Matching a wanted electron affinity within a set of films that contain phosphorus

The aim is to find, among 13 films that contain phosphorus, a crystal whose electron affinity is 4.144 eV to within 0.060 eV. Candidates are calculated one after another using WC in GPAW. All calculations start from geometries previously relaxed with PBEsol. For each candidate, the band gap has already been calculated. These values are as follows.

```
candidate        crystal structure                    film  band gap (eV)
Al2GaP3(100)                  Imm2                   3.9 Å          2.103
Ga2InP3(010)                  Imm2                  11.8 Å          0.826
Li3AgPCl(11-20)                R3m                  10.6 Å          1.483
GaIn2As2P(010)                  Cm                   8.3 Å          1.215
Ga4AsPN2(11-20)                  –   7 Å, P at the surface          0.652
Al2GaIn2P5(010)                 Cm                   6.0 Å          0.561
AlBPN(11-20)                   R3m                   6.3 Å          1.332
BP(10-10)                 wurtzite                   8.3 Å          0.713
Na3PS4(001)                      –  14 Å, S at the surface          2.372
AlGaPN(010)                     Cm                   3.5 Å          2.939
B3P2N(110)                       –  10 Å, N at the surface          0.664
GaInAsP(010)                    Pm                  18.3 Å          0.912
Ga3SbAsP(010)                 Imm2                   4.1 Å          0.910
```

Previous calculations on films that contain phosphorus show that a smaller electron affinity is mostly found together with a larger band gap. The next candidate is chosen with this in mind.

Calculation begins with AlBPN(11-20), which gives 3.933 eV. The last value being too low, GaIn2As2P(010) follows, with a smaller band gap of 1.215 eV. It returns 3.780 eV. The result for GaIn2As2P(010) moved away from the target, contrary to the rule of thumb, so band gap is not all that matters. The search continues. Since the value falls short of the target, the next candidate has a smaller band gap. This is BP(10-10) (0.713 eV), which yields 4.245 eV. A straight line through the last two results puts the target at a band gap of about 0.822 eV. Of the remaining candidates, Ga2InP3(010) comes closest (0.826 eV), and it gives 4.464 eV. Ga2InP3(010) does not follow the expected trend: its result lies further from the target. This shows that band gap is not all that counts. The search continues. Since the value exceeds the target, the next candidate has a larger band gap. This is GaInAsP(010) (0.912 eV), which yields 4.103 eV. This crystal therefore meets the requirement, and the search concludes after five runs.